We search 14 crystals that contain indium for a band gap of 1.712 eV. The tolerance is 0.100 eV. Candidates are calculated one after the other with HSE06 in VASP 6.6.1. Structural relaxation was done separately, with PBE. For each candidate, the known mean atomic mass is given below.

| candidate | mean atomic mass (u) |
|---|---|
| AlInAsN (P3m1) | 58 |
| GaInAsP (Pmc2_1) | 73 |
| Be2InN2Cl (P-6m2) | 33 |
| In2CuAgSe4 (I-42m) | 90 |
| GaInP2 (Pmc2_1) | 62 |
| In3SbP2 (P3m1) | 88 |
| La3Sc2InN6 (P3m1) | 59 |
| Sc5InN6 (C2/m) | 35 |
| In2SbAs (P-4m2) | 107 |
| ScAl2InN4 (P3m1) | 34 |
| ScGa2InN4 (Pm) | 44 |
| InAs (rock salt) | 95 |
| AlIn3N4 (R3m) | 53 |
| ScGa2InO6 (R3) | 40 |

This trend holds for crystals that contain indium in earlier results: a higher mean atomic mass mostly means a smaller band gap. It guides the next choice. The search begins with In2CuAgSe4, which gives 0.535 eV. Below the target, the search moves to a lower mean atomic mass and takes GaInP2 (62 u). This gives 1.691 eV. It meets the target within the tolerance. The search ends after two runs.